We seek the thickness of a film with (100) faces at which WSiGe (C2/m) has a mean nearest-neighbour distance of 2.582 Å, to within 0.002 Å, and determine it with PET-OMAD-S calculations in UPET 0.3.1. We are restricted to the settings 4, 8, 12 and 16 Å, since these are the only ones for which calculations can be run.

The search starts at 16 Å, where the calculation gives 2.602 Å. The first run used a setting at one end of the available range, and its value came out too high. Only the settings on one side of it therefore remain, and the next is 12 Å, which gives 2.594 Å. We moved the right way, though not far enough, and so continue to 8 Å, which yields 2.583 Å. This lies within the tolerance of the target, so the search ends after three runs.